Task: find which of 14 films that contain oxygen has an ionisation energy of 5.6 eV, within 0.1 eV. The ionisation energy is calculated for one candidate at a time with RPBE in VASP. Structure relaxation was done separately, with PBE.

The following band gaps come from earlier calculations on the candidates.

```
candidate        crystal structure                     film  band gap (eV)
SiGeO4(001)                   P2/c                    9.3 Å           3.19
AlInCdO4(11-20)                R3m                    8.4 Å           1.21
YAlO3(11-20)                  R-3c                   10.6 Å           4.06
HfSiO4(110)                  F-43m                   11.7 Å           0.71
In2O3(0001)                      –  10 Å, In at the surface           1.43
SnO2(100)                 P4_2/nmc                   14.4 Å           0.39
HfO2(100)                 P4_2/nmc                    5.4 Å           2.50
TiSiO4(110)                 I4_1md                    6.6 Å           2.09
KClO4(001)                       –    7 Å, O at the surface           5.48
BiAsO4(001)                 I4_1/a                    8.9 Å           2.56
Al2O3(100)                    C2/m                    5.8 Å           4.21
KSeClO3(001)                     –   7 Å, Se at the surface           1.13
ZnO(110)               zinc blende                    8.2 Å           1.29
ZrHfO4(010)                     Pc                   10.6 Å           4.06
```

For films that contain oxygen, the ionisation energy is mostly higher where the band gap is larger, according to earlier results. The next candidate is chosen on this basis.

First, BiAsO4(001) is calculated. Its ionisation energy is 7.2 eV. Next, with a smaller band gap: HfSiO4(110) (0.71 eV), giving 5.4 eV. The last two results give a linear estimate of about 0.92 eV for the band gap, so KSeClO3(001), at 1.13 eV, is next. It gives 5.7 eV. The search stops here, since this crystal matches 5.6 eV.